## Finding the biaxial strain in the (001) plane at which ZrO2 (P2_1/c) reaches a given density

At what biaxial strain in the (001) plane does the density of ZrO2 (P2_1/c) reach 5.84 g/cm³, within 0.02 g/cm³? To be settled by rigid-ion Morse calculations in LAMMPS 22 Jul 2025. The available settings are -3, -1.5, 0, +1.5 and +3 %. No runs are possible between or beyond them.

At 0 % the result is 5.78 g/cm³.

-3 % next, because the value is too low and stretching a crystal usually lowers its density. Result: 5.91 g/cm³.

The last two runs, joined by a straight line, meet the target at roughly -1.4 %. Using -1.5 %, the nearest available, gives 5.85 g/cm³.

This is close enough to 5.84 g/cm³, so the search ends here, after three runs.

For reference, the full list of runs, in the sequence they were done:

```
strain (%)  density (g/cm³)
0                      5.78
-3                     5.91
-1.5                   5.85
```